Target: a minimum direct gap of 2.61 eV, give or take 0.09 eV. Candidates: 10 crystals of space group Amm2. Method: LDA in Quantum ESPRESSO 7.5, one crystal per run. Here is the formation energy of each candidate, known from earlier calculations:

```
candidate  formation energy (eV/atom)
ZrGeO3                         −2.640
Sr2ScNbO6                      −3.467
SrZrO3                         −3.634
In4AsP3                        −0.207
VInPb2O6                       −1.968
Al4AsP3                        −0.565
Ga4AsP3                        −0.380
BaSrZr2O6                      −3.656
GeSnO3                         −1.536
SnPbO3                         −1.692
```

Among crystals of space group Amm2, a higher formation energy has mostly gone with a smaller minimum direct gap in earlier results, so the search uses that.

We start with Al4AsP3, which gives 1.28 eV. The result is below the target, so we move to a lower formation energy. VInPb2O6 has −1.968 eV/atom and gives 2.46 eV. Too low, so we go to a lower formation energy: ZrGeO3 (−2.640 eV/atom), which gives 2.96 eV. After three runs, the search ends without a match. The rule behind the search, together with the results, puts the formation energy of the wanted crystal between −2.640 eV/atom and −1.968 eV/atom, and no candidate we have not yet tried lies in that interval. The nearest result was for VInPb2O6, with 2.46 eV.